The question is which of 14 crystals of space group P6/mmm reaches a volume per atom of 23.32 Å³, within 0.40 Å³. We answer it by calculating one candidate after the other with PBE in VASP 6.6.1.

For every candidate the mean atomic mass is known beforehand, and we list it below.

<table>
<tr><th>candidate</th><th>mean atomic mass (u)</th></tr>
<tr><td>HoFeCo3B</td><td>68.1</td></tr>
<tr><td>DyIn6Co6</td><td>92.7</td></tr>
<tr><td>YGa2Co3</td><td>67.5</td></tr>
<tr><td>LaCu3Sn2</td><td>94.5</td></tr>
<tr><td>V7Cu3B2C6</td><td>35.6</td></tr>
<tr><td>Cd</td><td>112.4</td></tr>
<tr><td>CaZrPd6Si4</td><td>73.5</td></tr>
<tr><td>TiFe6Ge6</td><td>63.0</td></tr>
<tr><td>TmMn6Ge6</td><td>71.9</td></tr>
<tr><td>LuCr6Si6</td><td>50.4</td></tr>
<tr><td>Dy3V4Ni9C2</td><td>69.1</td></tr>
<tr><td>Sr2YCo13B2</td><td>58.4</td></tr>
<tr><td>Dy3Fe4Ni9B2</td><td>70.0</td></tr>
<tr><td>PrCo2Sn9</td><td>110.6</td></tr>
</table>

We let earlier results for crystals of space group P6/mmm guide the choice. In those, a higher mean atomic mass mostly came with a larger volume per atom.

Starting with HoFeCo3B, we obtain 12.39 Å³. The value lies below the target. Moving to a higher mean atomic mass, we calculate Cd, whose mean atomic mass is 112.4 u, and get 23.59 Å³. This value is within the tolerance, so this crystal is the one we wanted.